**Zr6Al2Co (P-62m): strain along [11-20] under uniaxial stress needed for a given mean nearest-neighbour distance**

Target: a mean nearest-neighbour distance of 2.7516 Å (within 0.0005 Å) for Zr6Al2Co (P-62m). The strain along [11-20] under uniaxial stress is varied and each setting is calculated with PBEsol in Quantum ESPRESSO. The entries for this crystal cover 0, +1.5, +3 and +4.5 % and no other settings.

The first run, at 0 %, gives 2.7507 Å.

The value so far is too low. Since stretching a crystal usually moves its atoms apart, the next run uses +1.5 %, which gives 2.7530 Å.

Neither 0 % nor +1.5 %, two neighbouring settings, gives a result within the tolerance, although the target of 2.7516 Å lies between them. Setting 0 % is closer, with 2.7507 Å. The target would be reached at about +0.6 % on a straight line between the two.